For Ti3Bi4O12 (I4/mmm), the pressure was sought at which the minimum direct gap equals 2.468 eV to within 0.020 eV, using Quantum ESPRESSO 7.5 with WC. The geometries were taken from an earlier relaxation with r2SCAN. Only the settings 0, 2.5, 5 and 7.5 GPa can be used for the runs.

Starting at 7.5 GPa gave 2.567 eV. A value that was too high was obtained with the first run, which used an extreme setting. Settings on one side only are left to be tried. 2.5 GPa was run next and yielded 2.344 eV.

Joining the last two results by a straight line puts the target at roughly 5.3 GPa. At 5 GPa, the nearest available setting, the result was 2.468 eV. This lies within the tolerance, and the search was completed.